Goal: find the thickness of a film with (10-10) faces at which the minimum direct gap of Zn2SeS (P6_3mc) reaches 1.462 eV, within 0.010 eV. Calculations with LDA in CP2K are used to answer this. For the structures, a prior PBEsol relaxation was used. Available settings for the runs: 6.7, 10.1, 13.4 and 16.8 Å, and no others.

At 10.1 Å, the first calculation returns 1.537 eV.

Above target so far. To find out which way to go, the next run is at 6.7 Å and gives 1.696 eV.

Next comes 16.8 Å, on the other side, because the previous step led away from the target. It yields 1.426 eV.

With the target between the results at 10.1 Å and 16.8 Å, a point in between, 13.4 Å, comes next, yielding 1.464 eV.

That is within tolerance, so the search stops here.